I used LDA in VASP 6.6.1 to find which of 10 crystals that contain gallium reaches a shear modulus of 75.5 GPa. The tolerance was 2.0 GPa, and each run covered one candidate.

Here is the formation energy of each candidate, taken from earlier calculations.

| candidate | structure | formation energy (eV/atom) |
|---|---|---|
| YSc2GaN4 | P4/mmm | -1.6692 |
| Al2Ga2PN3 | Pmm2 | -0.8924 |
| Al3GaSbAs3 | Cm | -0.3427 |
| Ga3As2P | P3m1 | -0.3431 |
| Al4GaAs5 | Imm2 | -0.4345 |
| GaInN2 | P3m1 | -0.4254 |
| YScGaInN4 | P2/m | -1.0848 |
| Sc2AlGaO6 | P-6m2 | -3.3969 |
| Al2GaSbP2 | P3m1 | -0.3042 |
| Al2GaIn3N6 | P31m | -0.7145 |

Among crystals that contain gallium, a higher formation energy mostly goes with a lower shear modulus. That is what earlier results show. It guided my choice here.

The first candidate is YScGaInN4. Its shear modulus comes out as 82.5 GPa.

The value is too high. Next came Al2Ga2PN3, with a higher formation energy of -0.8924 eV/atom. That gives 80.9 GPa.

The result is above the target. I moved to a crystal with a higher formation energy, Al2GaIn3N6 with -0.7145 eV/atom. It comes out at 77.3 GPa.

That matches the target of 75.5 GPa. The search ends with this crystal, after three runs.